The task is to find, among 10 point defects in crystals that contain titanium, one with a defect formation energy of 1.539 eV within 0.300 eV. The defect formation energy is calculated with MACE-MPA-0 in MACE 0.3.16, candidate by candidate. Earlier calculations have already provided the maximum shift of a host atom of every candidate:

| candidate | crystal structure | defect | max. shift of a host atom (Å) |
|---|---|---|---|
| HfTi2CN2 | P-3m1 | N interstitial, cell of 25 atoms | 0.185 |
| Ti2AlCu | P4/mmm | Cu vacancy, cell of 31 atoms | 0.058 |
| Ti3CN2 | P2_1/m | C vacancy, cell of 23 atoms | 0.094 |
| HfTiCN | I-4m2 | C vacancy (next to 4 Hf and 2 Ti), cell of 31 atoms | 0.154 |
| KLaTi2O6 | P4/mmm | Ti vacancy, cell of 39 atoms | 0.312 |
| Ti2NbCo8W | Pmm2 | Ti vacancy (next to 12 Co, 2 Nb and 2 Ti), cell of 23 atoms | 0.266 |
| Ti | fcc | H interstitial, cell of 37 atoms | 0.027 |
| Cs2TiGe3O9 | P6_3/m | Ge vacancy, cell of 29 atoms | 0.532 |
| TiNiGe | Pnma | Ti-on-Ge antisite, cell of 24 atoms | 0.144 |
| HfTiPb2O6 | P4mm | Hf interstitial, cell of 31 atoms | 1.033 |

Among point defects in crystals that contain titanium, a larger maximum shift of a host atom has mostly gone with a higher defect formation energy in earlier results, and the choice follows this.

1. Starting with the C vacancy in HfTiCN, we obtain a defect formation energy of 2.007 eV.
2. Too high. We move to a smaller maximum shift of a host atom and take the Ti-on-Ge antisite in TiNiGe (0.144 Å), which gives 2.445 eV.
3. The result for the Ti-on-Ge antisite in TiNiGe runs against the rule of thumb, showing that maximum shift of a host atom is not the only factor. We continue. Since the value is too high, we pick the C vacancy in Ti3CN2, whose maximum shift of a host atom is smaller at 0.094 Å. The result is 1.349 eV.

This crystal fits the target within tolerance, so the search stops here.